We look for the strain along [1-100] under uniaxial stress that brings the volume per atom of ScInN2 (R-3m) to 12.212 Å³, to within 0.010 Å³, with PBE calculations run in VASP. Runs can be done only at -1.2, 0, +1.2 and +2.4 %.

Starting point: 0 %, giving 12.284 Å³. The current result is too high. Because stretching a crystal usually gives it more volume, the step goes to -1.2 %. It gives 12.207 Å³. The result is close enough to 12.212 Å³, and the search ends here. By interpolation, the setting for exactly 12.212 Å³ is about -1.12 %.